# Volume per atom of In8TeSe6S (Cm) as a function of biaxial strain in the (100) plane

r2SCAN+D3(BJ) calculations in the unnamed plane-wave code locate the biaxial strain in the (100) plane that gives In8TeSe6S (Cm) a volume per atom of 29.68 Å³, within 0.06 Å³. The available runs cover -1.6, -0.8, 0, +0.8 and +1.6 % and no settings in between.

Starting at 0 %, the result is 30.02 Å³.

The current result is too high, and stretching a crystal usually gives it more volume. The search therefore tries -0.8 % next and obtains 29.70 Å³. That meets the target of 29.68 Å³ within the tolerance, and the search stops.